This page records a search among 13 crystals of space group P4/m for a mean nearest-neighbour distance of 2.45 Å, within 0.03 Å. Each candidate is calculated in turn with PBEsol in the unnamed plane-wave code.

Known values of mean atomic mass for all candidates are given in the following table.

```
candidate  mean atomic mass (u)
ReWS6                        70
CrReS6                       54
CrReSe6                      89
Li2WGeO6                     37
Li2ZrWO6                     38
Te3SeO12                     41
MoTe3O12                     42
Ga3W2                       115
Ti2Ga3                       61
LuYB4C4                      36
ReMoS6                       59
CrReTe6                     125
Li2NbVO6                     25
```

Earlier results for crystals of space group P4/m show that those with a higher mean atomic mass mostly have a larger mean nearest-neighbour distance. This was used to guide the choice of candidates.

The first candidate is Te3SeO12, for which 1.86 Å is obtained.

With the result below the target, CrReSe6 is calculated next, as its mean atomic mass of 89 u is higher. This yields 2.37 Å.

The result is below the target. Ga3W2, whose mean atomic mass is higher (115 u), is calculated next, and 2.55 Å is obtained.

Search outcome: no match. According to the guiding rule and the values computed so far, the wanted crystal should have a mean atomic mass in the range 89 u to 115 u. No candidate left untested falls within this range. The closest value, 2.37 Å, was given by CrReSe6.